From 11 films with (11-20) faces, a crystal with a surface energy of 0.234 J/m², within 0.040 J/m², was sought. Each candidate was calculated individually with r2SCAN in VASP. Previously calculated values of the mean nearest-neighbour distance for the candidates are summarised below.

```
candidate       crystal structure   film  mean nearest-neighbour distance (Å)
NiAg(11-20)               WC type  4.0 Å                                2.481
MgZnO2(11-20)               P-6m2  7.0 Å                                1.961
MgSe(11-20)              wurtzite  6.3 Å                                2.512
MgPbSe2(11-20)               R-3m  6.1 Å                                2.718
CdTe(11-20)              wurtzite  6.9 Å                                2.787
AlCu(11-20)               WC type  5.5 Å                                2.469
Hg2TeS(11-20)                 R3m  8.8 Å                                2.573
KYS2(11-20)                  R-3m  8.1 Å                                2.762
CdS(11-20)               wurtzite  6.2 Å                                2.488
ZrTiN2(11-20)                R-3m  6.2 Å                                2.040
NaCrS2(11-20)                R-3m  3.5 Å                                2.397
```

Earlier results for films with (11-20) faces showed that those with a larger mean nearest-neighbour distance mostly had a lower surface energy. This guided the choice of candidates.

The initial candidate, NiAg(11-20), gave a surface energy of 1.288 J/m². The result was too high, so a crystal with a larger mean nearest-neighbour distance was chosen next: CdTe(11-20), with a mean nearest-neighbour distance of 2.787 Å. It gave 0.255 J/m². This value agreed with the target of 0.234 J/m² within the tolerance, and the crystal was taken as the one sought.